Choosing biaxial strain in the (0001) plane to set the density of Sn3N4 (P6_3/m)

Using SCAN in VASP, I look for the biaxial strain in the (0001) plane at which Sn3N4 (P6_3/m) reaches a density of 5.877 g/cm³, within 0.010 g/cm³. I can run calculations only at the following settings: -3, -2, -1 and 0 %.

Run one, at −2 %: 6.043 g/cm³. So far the result is too high. Because stretching a crystal usually lowers its density, the next run used −1 %. It gives 5.959 g/cm³. From a straight line through the last two points, the target lies at roughly 0.0 %. I use 0 % and get 5.875 g/cm³. The value is close enough to 5.877 g/cm³, so I end the search after three runs.

For reference, I give the full list of runs in the order in which they were carried out.

```
strain (%),density (g/cm³)
-2,6.043
-1,5.959
0,5.875
```